Finding the strain along [100] under uniaxial stress that gives ZrNbN2 (P4/mmm) a chosen volume per atom

The aim is to find the strain along [100] under uniaxial stress at which ZrNbN2 (P4/mmm) has a volume per atom of 11.38 Å³, within 0.01 Å³. Each run is a PBE calculation in VASP. A run can be set up at -1.5, -0.75, 0, +0.75 and +1.5 %, but not at any other setting.

The search starts at 0 %. The result is 11.44 Å³. So far the result is too high. It is known that stretching a crystal usually gives it more volume. This points to -1.5 % as the next setting, which gives 11.38 Å³. That lies within the tolerance around the target of 11.38 Å³. The search stops here.